The aim is to find the share of Be replaced by Zn at which BeCu (CsCl type) has a lattice parameter c of 4.94 Å, to within 0.02 Å. Each run uses PET-OMAD-S in UPET. Calculations are available only at 0, 33.3, 66.7 and 100 %.

At 0 %, the starting point, the result is 4.62 Å.

A value too low at the extreme setting leaves settings on one side only. Of these, 33.3 % comes next. Its result is 4.84 Å.

The last step went the right way but not far enough. The next run, at 66.7 %, gives 4.95 Å.

The target is reached at 66.7 %, which gives 4.95 Å.